At which strain along [0001] under uniaxial stress does the volume per atom of SrScCu10 (P6/mmm) reach 14.98 Å³, within 0.01 Å³? This is determined by calculations with PET-OMat-S in UPET. No settings other than -3, -1.5, 0, +1.5 and +3 % were considered in the calculations.

The value obtained in the first run, at -3 %, is 14.86 Å³. The next run used 0 %, which gave 14.98 Å³. This setting was chosen on the side indicated by physics, since stretching a crystal usually gives it more volume and the preceding value was too low. This value lies within the tolerance, so the search was concluded after two runs.